The runs below search for the pressure that gives LaYCo2Si2 (P4mm) a lattice parameter c of 6.9897 Å, allowing 0.0100 Å either way. They were done with PBEsol in VASP. Calculations exist at 0, 2, 4 and 6 GPa. Settings in between were not run.

The first run, at 6 GPa, gives 6.7502 Å.

So far the value is too low. It is known that pressure usually shortens the lattice parameters. This points to 2 GPa as the next setting, and the run there gives 6.8914 Å.

From a straight line through the last two points, the target lies at about −0.8 GPa. The run at 0 GPa, which is closest to that, gives 6.9930 Å.

This meets the target of 6.9897 Å within the tolerance. The search took three runs in total.